Pressure as a means of setting the volume per atom of Li2Te (antifluorite)

At which pressure does the volume per atom of Li2Te (antifluorite) reach 21.07 Å³, within 0.20 Å³? Calculations with PBEsol in VASP are used to answer this. Calculations are available at 0, 2, 4 and 6 GPa and at no other settings.

The first run, at 6 GPa, gives 19.03 Å³. It is known that pressure lowers the volume per atom. Given a value that is too low, the search turns to 2 GPa, where the result is 20.94 Å³. Since this falls within the tolerance, the search is complete.